The search covers 8 films with (001) faces that contain platinum, with a target surface energy of 2.1 J/m² and a tolerance of 0.1 J/m². The surface energy of one candidate at a time is calculated with PBE in the unnamed plane-wave code. For each candidate, the mean nearest-neighbour distance from previous calculations is given in the table below.

```
candidate      crystal structure    film  mean nearest-neighbour distance (Å)
TiPt8(001)                I4/mmm   7.9 Å                                 2.68
Ni3Pt(001)                  C2/m   8.5 Å                                 2.53
Al2Cu2Pt(001)               C2/m   4.5 Å                                 2.51
GaPt(001)                  P2_13   5.0 Å                                 2.53
Ni3Pt2(001)                 C2/m   8.4 Å                                 2.52
PtRu2(001)                  Immm  16.5 Å                                 2.65
Co2PtSi6(001)               Immm  11.5 Å                                 2.31
PtSi(001)                   Pnma  12.0 Å                                 2.42
```

The choice of candidates follows a trend seen in earlier results for films with (001) faces that contain platinum, where a larger mean nearest-neighbour distance mostly goes with a higher surface energy.

1. The first candidate is GaPt(001), with a calculated surface energy of 1.0 J/m².
2. Too low. Moving to a larger mean nearest-neighbour distance, the next candidate is TiPt8(001) (2.68 Å), with a result of 2.1 J/m².

The search ends here, since this crystal meets the target within the tolerance.